**Search for the pressure that gives Sn2CO6 (C222) a target mean nearest-neighbour distance**

The question is at which pressure the mean nearest-neighbour distance of Sn2CO6 (C222) reaches 1.635 Å, within 0.001 Å. Calculations with PET-OMat-S in UPET 0.3.1 answer it. No runs can be made at settings other than 0, 3, 6 and 12 GPa.

A first run at 6 GPa gives 1.629 Å. Status: the value is too low. Known relation: pressure usually brings the atoms closer together. Next setting: 3 GPa. Result: 1.635 Å. This lies within the tolerance. The search ends after two runs.